You vary the strain along [100] under uniaxial stress for Si5Ge6Sn (Pm) until its uniaxial stress comes to -1.668 GPa within 0.200 GPa. The calculations run in UPET with PET-OMAD-S. Only the settings -1.6, -0.8, +0.8 and +1.6 % are available for runs.

The first run, at +0.8 %, gives 0.876 GPa.

The current value is too high. From physics we know that more stretching needs more tensile stress, so -1.6 % is the sensible next choice. It yields -1.597 GPa.

This lies within the tolerance, so the search stops.